For SiC (P3m1), we look for the biaxial strain in the (0001) plane at which the volume per atom comes to 10.714 Å³, allowing 0.030 Å³ either way. We use SevenNet-l3i5 in SevenNet 0.13.0 for each calculation. Only the settings 0, +1.2, +2.4 and +3.6 % can be used for the runs, so we have to pick from this list.

Our first run is at 0 %. It gives 10.494 Å³. So far the value is too low. Here some physics helps: stretching a crystal usually gives it more volume. Following that, we try +2.4 % and get 10.905 Å³. Following a straight line through the last two runs, the target should be at about +1.3 %. So we try +1.2 %, the nearest available setting, and get 10.697 Å³. This falls within the tolerance, so the search is finished.